At which biaxial strain in the (0001) plane does the volume per atom of SiSn (P6_3mc) reach 25.6 Å³, within 0.1 Å³? We answer this with calculations using LDA in CP2K. Runs are available at -1.5, -1, -0.5 and 0 % and at no other settings.

Our starting point is -1.5 %, which gives 25.2 Å³. Our current value is too low. Because stretching a crystal usually gives it more volume, the next run uses -1 %, and the result is 25.4 Å³. Drawing a straight line through the last two results, we expect the target near -0.50 %. We run at -0.5 %, the closest setting we can use, and get 25.6 Å³. This lies within the tolerance, so we are done.